Which of 11 films with (010) faces has a net spin moment per atom of 0.399 μB, within 0.060 μB? To answer this, the net spin moment per atom was calculated one candidate at a time using r2SCAN in VASP. These calculations start from crystal structures which had been relaxed with PBE beforehand. Earlier calculations provide the density of states near the Fermi level of all the candidates, and these values are collected in the following table.

| candidate | crystal structure | film | DOS within 0.2 eV of the Fermi level (states/eV per atom) |
|---|---|---|---|
| CrAs(010) | – | 7 Å, As at the surface | 0.375 |
| MoGeO4(010) | Cmmm | 13.4 Å | 0.235 |
| Fe3CoNi2(010) | C2/m | 5.4 Å | 0.840 |
| Na2CuO2(010) | Immm | 6.8 Å | 0.141 |
| La2Ni2SiC3(010) | – | 9 Å, Si at the surface | 0.370 |
| NbMnP(010) | Pnma | 7.2 Å | 0.656 |
| CoNiCuSn(010) | P2_1/m | 4.3 Å | 0.694 |
| Cr2SbAs(010) | – | 7 Å, Sb at the surface | 0.489 |
| ZrTiCrN3(010) | Imm2 | 6.6 Å | 0.350 |
| CoNi3Pd2(010) | Amm2 | 5.6 Å | 1.140 |
| TiVO4(010) | Cmmm | 9.9 Å | 0.256 |

Previous results for films with (010) faces reveal a tendency for a higher density of states near the Fermi level to accompany a larger net spin moment per atom, and the candidates were chosen with this in mind. I started with MoGeO4(010), and its net spin moment per atom comes out as 0.247 μB. This is too low, so the next candidate should have a higher density of states near the Fermi level: ZrTiCrN3(010), with a density of states near the Fermi level of 0.350 states/eV per atom, which gives 0.423 μB. Since this result lies within the tolerance, this crystal is the one being looked for, and the search was complete after two runs.